## Matching a required effective hole mass within crystals that contain zinc

For 9 crystals that contain zinc, the effective hole mass is computed one by one with PBE using CP2K, until a value of 0.668 mₑ within 0.020 mₑ is found. All crystal structures had first been relaxed with PBEsol before the values were calculated. For each candidate, the minimum direct gap from earlier calculations is given in the table below.

| candidate | minimum direct gap (eV) |
|---|---|
| Sc3Zn2AlO8 (R-3m) | 3.34 |
| Zn5PbS6 (P3m1) | 1.08 |
| Zn5Te3Se2 (R3m) | 0.61 |
| Zn2TeSe (P2) | 0.49 |
| MgZn5S6 (R3) | 2.35 |
| ZnO (wurtzite) | 0.80 |
| ZnS (wurtzite) | 2.27 |
| MgZnSe2 (P3m1) | 1.63 |
| La2ZnO4 (I4/mmm) | 2.91 |

Among crystals that contain zinc, those with a larger minimum direct gap have mostly been found to have a larger effective hole mass as well. The choice is guided accordingly. The first crystal calculated is Sc3Zn2AlO8, with an effective hole mass of 0.946 mₑ. Since the result is too high, a smaller minimum direct gap is required. The candidate ZnS (2.27 eV) gives 0.436 mₑ. A straight line through the last two results puts the target at a minimum direct gap of about 2.76 eV. Of the remaining candidates, La2ZnO4 comes nearest (2.91 eV) and gives 0.678 mₑ. This is the crystal that was sought, and the search ends after three runs.